### Selecting among crystals of four elements by maximum zone-centre phonon frequency without LO shift

Among 8 crystals of four elements, one with a maximum zone-centre phonon frequency without LO shift of 970.3 cm⁻¹, within 10.0 cm⁻¹, is sought. Calculations use PBEsol in VASP 6.6.1, one candidate per run. The mean nearest-neighbour distance of each candidate is known from earlier calculations and is listed below.

```
candidate    structure  mean nearest-neighbour distance (Å)
ZnCdGe2O6           R3                                1.931
Al3Ga3AsN5        P3m1                                1.962
CsIn2Ag2As3      P-4m2                                2.787
GaInB2N4            Cm                                1.701
Mg2BeCd2Te5        R3m                                2.683
In2BAsP2          P3m1                                2.286
Ba2YTaO6         Fm-3m                                2.215
TaNbVC3           I4mm                                2.125
```

Earlier results for crystals of four elements show that those with a larger mean nearest-neighbour distance mostly have a lower maximum zone-centre phonon frequency without LO shift. This guides the choice of the next candidate.

ZnCdGe2O6 is calculated first and gives 673.0 cm⁻¹. GaInB2N4 follows, chosen for its smaller mean nearest-neighbour distance of 1.701 Å. Result: 965.1 cm⁻¹. The target is met within the tolerance, and this crystal ends the search.